The task is to find, among 14 crystals of space group I-4, a crystal with an elastic constant C44 of 16.17 GPa, to within 2.00 GPa. Each candidate is calculated separately with MACE-MPA-0 in MACE. Previous calculations provide the mean nearest-neighbour distance of each candidate. The table lists them.

| candidate | mean nearest-neighbour distance (Å) |
|---|---|
| AlAgPbTe4 | 2.7230 |
| Zr2HfNbO8 | 2.0256 |
| HfSnTe4 | 2.7612 |
| Hf2SiGeO8 | 1.8005 |
| MgHgSn2As4 | 2.6552 |
| HfSnS4 | 2.4110 |
| ZrWS4 | 2.2879 |
| ScHf2TaO8 | 2.0128 |
| Cu4SiSnO8 | 1.8364 |
| GaCuBSe4 | 2.2023 |
| BeSeO4 | 1.6427 |
| Be2GeSnBi4 | 2.6030 |
| ZrHfTiSiO8 | 1.8312 |
| B2AsPO8 | 1.5025 |

Earlier results for crystals of space group I-4 show that those with a larger mean nearest-neighbour distance mostly have a lower elastic constant C44. This guides the choice of the next candidate. We start with Hf2SiGeO8 and obtain an elastic constant C44 of 76.57 GPa. The value is too high. HfSnTe4, with a larger mean nearest-neighbour distance of 2.7612 Å, comes next and gives 7.48 GPa. Drawing a straight line through the last two results gives a mean nearest-neighbour distance of about 2.6404 Å for the target. Next, then, is MgHgSn2As4 (2.6552 Å), with 16.59 GPa. The result matches the target of 16.17 GPa, so this is the crystal sought. The search ends after three runs.